### Notes on biaxial strain in the (0001) plane and the target mean nearest-neighbour distance of Ga2InP3 (P3m1)

The mean nearest-neighbour distance of Ga2InP3 (P3m1) should come to 2.4024 Å (tolerance 0.0004 Å). The biaxial strain in the (0001) plane is varied, and each setting is calculated with PBEsol in SIESTA 5.4.2. Calculations are limited to 0, +0.5, +1 and +1.5 %.

At 0 % the result is 2.3965 Å.

So far the value is too low. Known from physics: stretching a crystal usually moves its atoms apart. Next run uses +1 % and gives 2.4025 Å.

That is within the tolerance of the target, so the search stops here.

An interpolated estimate for exactly 2.4024 Å is about +0.983 %.